# Finding the biaxial strain in the (0001) plane that gives La4Y2O9 (R3) a target volume per atom

We look for the biaxial strain in the (0001) plane that brings the volume per atom of La4Y2O9 (R3) to 15.790 Å³, with a tolerance of 0.010 Å³. Each run uses MACE-MPA-0 in MACE 0.3.16. For this task, you pick your runs from -1, -0.5, 0, +0.5 and +1 % and from nothing else.

The first run, at 0 %, gives 15.697 Å³. The current value is too low. From physics we know that stretching a crystal usually gives it more volume, so +1 % is the sensible next choice. It yields 15.824 Å³. A linear estimate from the last two runs points to about +0.73 %. You take the closest setting, +0.5 %, and get 15.762 Å³. None of the available settings works. The results for +0.5 % and +1 % enclose the target of 15.790 Å³, and both lie outside the tolerance. Of the two, +0.5 % comes closest with 15.762 Å³. A linear estimate places the target at about +0.73 %.